Which of 12 point defects in crystals that contain tungsten has a change in volume per atom of -1.12 %, within 0.20 %? The change in volume per atom is calculated with PBE+D3(BJ) in the unnamed plane-wave code, one candidate at a time.

Earlier calculations give the distance to the site's neighbours of each candidate:

```
candidate,crystal structure,defect,mean distance to neighbours (Å)
WMoSe2S2,Pm,"V-doped, cell of 24 atoms",2.41
TaNbW2S8,Cm,"Bi-doped, cell of 24 atoms",2.67
WMoTe2Se2,P3m1,"Bi-doped, cell of 24 atoms",2.88
WSeS,P-6m2,"Bi-doped, cell of 48 atoms",2.87
WMoSe4,C2/m,"Bi-doped, cell of 24 atoms",2.76
W2Mo2Se7S,Cm,25% V,2.47
NbWSeS3,P3m1,"V-doped, cell of 24 atoms",2.44
NbW3Te8,Pm,"V-doped, cell of 48 atoms",2.75
WMo3Te7S,Pm,"Cl-doped, cell of 48 atoms",2.49
WS2,P6_3/mmc,"Sb-doped, +2.4% biaxial strain in the (0001) plane, cell of 24 atoms",2.76
TiNbW2Se4S4,P-6m2,6.25% Sb,2.80
W2MoS6,Cm,"Nb-doped, cell of 36 atoms",2.44
```

For point defects in crystals that contain tungsten, earlier results show distance to the site's neighbours and change in volume per atom mostly rising together. A larger distance to the site's neighbours therefore points to a larger change in volume per atom. First calculated is W2Mo2Se7S with 25% V: -0.69 %. Above the target. Next is V-doped NbWSeS3, whose distance to the site's neighbours is smaller at 2.44 Å, giving -1.18 %. That matches the target of -1.12 %, so this is the crystal sought. The search ends after two runs.